The question here is which biaxial strain in the (0001) plane brings the density of Si (P6_3/mmc) to 2.294 g/cm³, within 0.005 g/cm³. We answer it with PET-OMAD-S calculations in UPET. The possible settings are 0, +1, +2 and +3 %. Runs at other values are not an option.

We start at 0 % and get 2.328 g/cm³. Physics gives a clear hint here, since stretching a crystal usually lowers its density. As the value so far is too high, the next step is +2 %, which yields 2.256 g/cm³. The last two runs, joined by a straight line, reach the target at roughly +0.9 %. So the next run is at +1 %, the nearest setting available, giving 2.291 g/cm³. This meets the target of 2.294 g/cm³ within the tolerance, so no further runs are needed. In all, the search took three runs.